In this example we search for a value of the share of Rb replaced by K. At that value, the volume per atom of RbTiPBr2 (P-6m2) should be 29.76 Å³, give or take 0.07 Å³. We use SevenNet-l3i5 in SevenNet for every run. Keep in mind that only a few settings are available. They are 0, 33.3, 66.7 and 100 %.

The first run is at 100 %. It gives 29.30 Å³.

A result that is too low at the outermost setting leaves only one direction open. The subsequent run therefore used 66.7 %, for which the value was 29.76 Å³.

The result is close enough to the target of 29.76 Å³. We can stop the search now.